Which of 9 crystals that contain oxygen has a minimum direct gap of 4.1 eV, within 0.1 eV? The minimum direct gap is calculated for one candidate at a time, with evGW0@PBEsol in VASP. The crystal structures had been relaxed with r2SCAN before these calculations. The mean atomic mass of each candidate is already known and is listed below.

```
candidate,mean atomic mass (u)
HfSi2GeO8 (Pm),36
Ge3Se4O2 (P1),63
K2BiSbO4 (C2),59
Ge4PbO9 (C2),46
MgO (zinc blende),20
Ba2HfTiO6 (P4/mmm),60
TiSi2GeO8 (Pm),25
ZrSi2GeO8 (Pm),29
GaPbBO4 (Pnma),50
```

A trend known from earlier results for crystals that contain oxygen was used: a higher mean atomic mass mostly goes with a smaller minimum direct gap.

The first candidate is ZrSi2GeO8, and its minimum direct gap comes out as 3.9 eV.

Since the value is too low, a candidate with a lower mean atomic mass is chosen. TiSi2GeO8 (25 u) gives 4.1 eV.

The target of 4.1 eV is met by TiSi2GeO8, with 4.1 eV.